Identifying a crystal with the target effective hole mass among crystals of 5 elements

We search 13 crystals of 5 elements for an effective hole mass of 0.467 mₑ, within 0.050 mₑ, with one PBEsol calculation in VASP per candidate. Previously calculated band gaps of the candidates are given in the table below.

| candidate | structure | band gap (eV) |
|---|---|---|
| Y2Sc4AlIn3N10 | C2 | 1.198 |
| Li2AlGaTe2Se2 | P1 | 2.005 |
| Zr2Zn2CuAg3Se8 | C2 | 0.782 |
| Mg3HgTe2SeS | P3m1 | 0.506 |
| Cs2LiIrC6N6 | Fm-3m | 5.360 |
| Zn3CdTe2SeS | Amm2 | 0.705 |
| AlGaIn5BP8 | Pm | 0.453 |
| SrCaZrSnO6 | P4/mmm | 2.088 |
| AlAgSiTe2Se2 | C2 | 1.439 |
| Mg3Cd4HgSe4S4 | P3m1 | 1.161 |
| Rb2Pb2IBr2Cl3 | Pmm2 | 1.598 |
| MgZnCd2TeS3 | P1 | 1.339 |
| Al4In8SbAsP10 | Cm | 0.656 |

Among crystals of 5 elements, a larger band gap has mostly gone with a larger effective hole mass in earlier results. The choice is guided by this.

The search begins with AlGaIn5BP8, with an effective hole mass of 0.168 mₑ.

A larger band gap should raise the result, so Mg3Cd4HgSe4S4 (1.161 eV) is calculated next, giving 0.355 mₑ.

A straight line through the last two results puts the target at a band gap of about 1.585 eV. Of those left, Rb2Pb2IBr2Cl3 (1.598 eV) comes nearest and gives 0.207 mₑ.

The result for Rb2Pb2IBr2Cl3 moved away from the target, against the rule of thumb, so the band gap is not all that counts. The search continues. Being too low, the result calls for a larger band gap. SrCaZrSnO6, with 2.088 eV, gives 1.415 mₑ.

A smaller band gap should lower the result, so Li2AlGaTe2Se2 (2.005 eV) is calculated next, giving 0.442 mₑ.

This result is within tolerance of the target, so this is the crystal sought.